**Finding the pressure that gives Nb (bcc) a chosen mean nearest-neighbour distance**

The aim is to set the pressure so that Nb (bcc) reaches a mean nearest-neighbour distance of 2.76 Å, to within 0.01 Å. Calculations with PBEsol in VASP are used for this. Runs are only possible at 0, 4, 8 and 16 GPa.

At 0 GPa, the starting point, the value is 2.83 Å.

So far the value is too high. Since pressure usually brings the atoms closer together, the search moves to 8 GPa. The result is 2.80 Å.

From the last two runs, a linear estimate gives roughly 18.7 GPa. The closest setting we can use is 16 GPa. There the value is 2.76 Å.

This meets the target of 2.76 Å. We stop here.